Finding a crystal with a given formation energy among crystals of space group I-4

Target: a formation energy of −0.2042 eV/atom, within 0.0300 eV/atom, from a pool of 14 crystals of space group I-4. Each run covers one candidate, using PBEsol in GPAW 26.7.0. Known values of the volume per atom, taken from earlier calculations, are given for all candidates in the table.

```
candidate   volume per atom (Å³)
MgCu2SnS4                  20.30
Mg2SiSnAs4                 25.41
Si4Ge5Sn                   22.62
ZnCu2GeSe4                 21.49
AlInAg2Te4                 31.26
GaInCu2S4                  19.68
Li2GePbTe4                 34.03
MgAu2SnS4                  23.09
AlGaCdS4                   22.21
AgMo2BiO8                  13.08
Cu2ZnSnS4                  19.50
ZrSnTe4                    35.69
Li2ZnSiS4                  19.23
YPS4                       21.99
```

The choice is guided by earlier results for crystals of space group I-4: where the volume per atom is larger, the formation energy is mostly higher as well.

The first candidate is MgCu2SnS4, with a formation energy of −0.6372 eV/atom. With the result too low, we turn to Mg2SiSnAs4, which has a larger volume per atom (25.41 Å³). Result: −0.2757 eV/atom. The value lies below the target. Next is AlInAg2Te4, whose volume per atom of 31.26 Å³ is larger, and it gives −0.2594 eV/atom. Too low. Moving to a larger volume per atom, we try Li2GePbTe4 (34.03 Å³) and get −0.3532 eV/atom. This run on Li2GePbTe4 went the wrong way, showing that volume per atom is not the only factor. We continue the search. Since the result falls short, the next pick has a larger volume per atom: ZrSnTe4 at 35.69 Å³, yielding −0.2158 eV/atom. With this result, the crystal that was looked for is found after five runs.